The question is which of 13 crystals that contain selenium reaches an electronic permittivity of 7.4 within 0.3. Each candidate gets its own PBE+D3(BJ) calculation in VASP. For reference, here is the minimum direct gap of every candidate from earlier calculations.

| candidate | structure | minimum direct gap (eV) |
|---|---|---|
| ZnBeTeSe | Pmm2 | 1.4 |
| Al2SeS | P6_3mc | 2.4 |
| W2Se3S | Pmn2_1 | 1.1 |
| ZnSe | zinc blende | 1.3 |
| TeSeO6 | C2 | 2.2 |
| BeSe | zinc blende | 4.5 |
| HfSe2 | CdI2 type | 1.4 |
| WTeSe | P6_3mc | 1.4 |
| MoSeS | R3m | 1.7 |
| MoSe2 | P6_3/mmc | 1.5 |
| Al2SeS | R3m | 2.4 |
| Al2SeS | P-3m1 | 2.4 |
| Al4Se3S | P3m1 | 2.2 |

Among crystals that contain selenium, a larger minimum direct gap has mostly gone with a lower electronic permittivity in earlier results, so I let that guide which candidate to try.

The first run, on Al2SeS (P6_3mc), gives 6.4. To bring the value up I go to a smaller minimum direct gap: TeSeO6 at 2.2 eV gives 3.9. The rule of thumb fails for TeSeO6: the result moved away from the target. Clearly the minimum direct gap is not all that matters. I keep searching. To bring the value up I go to a smaller minimum direct gap: ZnBeTeSe at 1.4 eV gives 7.4. So this is the one, found after three runs.